The question addressed here is which of 10 crystals that contain iron reaches a density of states near the Fermi level of 0.57 states/eV per atom, allowing a deviation of 0.02 states/eV per atom. Candidates were calculated singly with TPSS in VASP. The geometries were taken from an earlier relaxation performed with PBEsol.

Each candidate is listed below together with its known mean atomic mass.

| candidate | mean atomic mass (u) |
|---|---|
| CrFeB4 (P-6m2) | 25 |
| La2AlFeO6 (R-3) | 46 |
| MnFePdPt (Pmmm) | 103 |
| Fe2GeP (P-6m2) | 54 |
| Li2Fe2AsP (P4mm) | 39 |
| FePt3 (Cmmm) | 160 |
| MnFeNiPt (Pmmm) | 91 |
| MnFe2Ni2Pt3 (Pmmm) | 109 |
| Fe2CoPd (Cmmm) | 69 |
| Y2FeRuSi2 (P-4m2) | 65 |

In earlier results for crystals that contain iron, crystals with a higher mean atomic mass have mostly shown a higher density of states near the Fermi level. This observation is used to choose among the candidates.

The search begins with MnFePdPt, which gives 1.03 states/eV per atom. As the result exceeds the target, the search moves to a lower mean atomic mass. The next candidate, CrFeB4 (25 u), yields 0.47 states/eV per atom. Linear estimate from the last two results: a mean atomic mass of about 39 u. The closest remaining candidate is Li2Fe2AsP, at 39 u. It gives 0.56 states/eV per atom. This crystal meets the target within the tolerance and is the one sought.